### Lattice parameter b of Ni2SiGe (Pmc2_1) as a function of share of Ni replaced by Pd

At which share of Ni replaced by Pd does the lattice parameter b of Ni2SiGe (Pmc2_1) come to 6.24 Å, within 0.03 Å? I used PET-OMat-S calculations in UPET 0.3.1 to find out. The answer has to come from runs at 0, 25, 50, 75 and 100 %, as I cannot run at any other setting.

I started at 75 %, which gives 6.19 Å. This is below the target. To learn which way to go, I made a second run at 100 % and obtained 6.26 Å. The result meets the target of 6.24 Å within the tolerance, so the search ends after two runs.